Target: band gap = 1.545 eV ± 0.100 eV. Candidates: 10 crystals that contain germanium. Method: GAM in VASP, one candidate per run. All calculations use structures previously relaxed with r2SCAN.

The following table gives the known mean atomic mass of all candidates.

```
candidate	mean atomic mass (u)
Si3Ge2SnN8 (Cc)	32.88
GeSn3O8 (Immm)	46.40
HfCo4Ge6 (I-42m)	77.27
GeO2 (rutile)	34.88
Cu2HgGeTe4 (I-42m)	113.84
HfSi3Ge2N8 (Cc)	37.15
GeSnO4 (I4_1md)	42.56
MnCu4HgGe2Te8 (Amm2)	104.74
Ge3SnO8 (Immm)	38.72
Cu2GeTe3 (Imm2)	97.09
```

The choice is guided by earlier results for crystals that contain germanium, in which a higher mean atomic mass was mostly accompanied by a smaller band gap. Starting with GeO2, the calculated band gap is 1.910 eV. Since the value lies above the target, GeSnO4 is chosen for its higher mean atomic mass of 42.56 u. It yields 1.363 eV. From a straight line through the two latest results, the mean atomic mass sought is about 40.00 u, so Ge3SnO8, whose mean atomic mass of 38.72 u is nearest among those remaining, is calculated next. It gives 1.525 eV. The tolerance is met, and this crystal is the one looked for. The search took three runs.